Our task is to find the strain along [0001] under uniaxial stress that brings the volume per atom of GaInS2 (P-6m2) to 24.370 Å³, within 0.050 Å³. Each trial is a calculation with SevenNet-l3i5+D3(BJ), run in SevenNet. The available settings are limited to -3, -1.5, 0, +1.5 and +3 %. Other settings cannot be computed.

The first run, at +3 %, gives 24.631 Å³. Here the result is too high. Since stretching a crystal usually gives it more volume, we can tell where to look rather than guess. The next run uses +1.5 %, and it yields 24.338 Å³. That value is near enough to the target, so we stop after two runs. Between the runs, an interpolation places exactly 24.370 Å³ at about +1.66 %.